To find the biaxial strain in the (001) plane at which Ni3PtSiGe3 (Pm) has a volume per atom of 13.81 Å³ (within 0.02 Å³), I ran a series of MACE-MPA-0 calculations with MACE 0.3.16. The calculations can only be done at -3, -2, -1 and 0 %, not at values in between.

The first run, at 0 %, gives 14.12 Å³.

The value so far is too high, and since stretching a crystal usually gives it more volume, the next setting to try is -1 %, which gives 14.01 Å³.

From a straight line through the last two runs, the target should be met at around -2.8 %. The closest setting is -3 %, and it gives 13.81 Å³.

That meets the target within the tolerance, so we can stop here.

All of the runs mentioned so far are collected below, in the order in which they were made.

| strain (%) | volume per atom (Å³) |
|---|---|
| 0 | 14.12 |
| -1 | 14.01 |
| -3 | 13.81 |